# Matching a target formation energy among crystals that contain magnesium

Here we search 9 crystals that contain magnesium for a formation energy of -2.839 eV/atom, to within 0.090 eV/atom. Each candidate is calculated in turn with PBE, using SIESTA. Each candidate's volume per atom is available from earlier work, summarised here:

```
candidate             volume per atom (Å³)
Mg2ZrSnO6 (P4/mmm)                   13.63
Mg6SiO8 (P6_3mc)                     14.28
Mg4ZnTe3S2 (R3m)                     29.25
MgZn3TeSe2S (Pm)                     25.59
MgCd4Te5 (Imm2)                      36.12
MgZnAl4O8 (F-43m)                     9.82
Mg4TeSe3 (P-43m)                     29.29
MgZn4GaOs2 (R-3m)                    14.56
Mg2Bi (antifluorite)                 31.08
```

The choice is guided by a trend seen earlier for crystals that contain magnesium: those with a larger volume per atom tend to have a higher formation energy. First up is MgZn4GaOs2, which gives 0.135 eV/atom. That is too high, so a crystal with a smaller volume per atom is next: MgZnAl4O8, whose volume per atom is 9.82 Å³. It gives -2.820 eV/atom. This crystal fits the target, and the search ends here.